### Finding the strain along [111] under uniaxial stress that gives Hg4Te3Se (P-43m) the wanted mean nearest-neighbour distance

The question here is at which strain along [111] under uniaxial stress the mean nearest-neighbour distance of Hg4Te3Se (P-43m) reaches 2.8000 Å, within 0.0010 Å. I answer it with calculations using PBE in VASP 6.6.1. Runs are possible only at the following settings: -3.6, -2.4, -1.2 and 0 %.

Starting at -2.4 %, the calculation gives 2.7838 Å. So far the result is too low. It is known that stretching a crystal usually moves its atoms apart. That points to 0 % as the next setting, and it gives 2.8002 Å. This lies within the tolerance of the target, so the search ends here. An interpolation between runs gives about -0.03 % for exactly 2.8000 Å.